### Screening crystals that contain copper by Fermi velocity

Of 14 crystals that contain copper, we looked for one with a Fermi velocity of 6.004 ×10⁵ m/s to within 0.200 ×10⁵ m/s, calculating the Fermi velocity with PW91 in SIESTA for one candidate at a time. Each candidate's mean nearest-neighbour distance, taken from earlier calculations, is given in the table.

| candidate | structure | mean nearest-neighbour distance (Å) |
|---|---|---|
| MgCuO2 | R-3m | 2.1301 |
| CuPd2Sb | P-6m2 | 2.6699 |
| Cu2PtW | P4/mmm | 2.6626 |
| AlNiCuAu | F-43m | 2.6206 |
| CuPd | CsCl type | 2.6111 |
| NiCu2 | I4/mmm | 2.5143 |
| Cu3Au | Cu3Au type | 2.6731 |
| CoCu | WC type | 2.4872 |
| NiCu | P4/mmm | 2.4861 |
| ScCu2 | I4/mmm | 2.6712 |
| InCuPd2 | P-6m2 | 2.6190 |
| InNiCuPd | F-43m | 2.6802 |
| Cu2AuSn | P-6m2 | 2.5547 |
| CuRu2 | CdI2 type | 2.6256 |

We relied on a trend seen earlier for crystals that contain copper, where those with a larger mean nearest-neighbour distance mostly also had a higher Fermi velocity. We started with Cu2PtW, which gave 2.776 ×10⁵ m/s. To bring the value up, we picked InNiCuPd, with a larger mean nearest-neighbour distance of 2.6802 Å, and obtained 6.022 ×10⁵ m/s. This was the crystal being looked for, and the search ended there.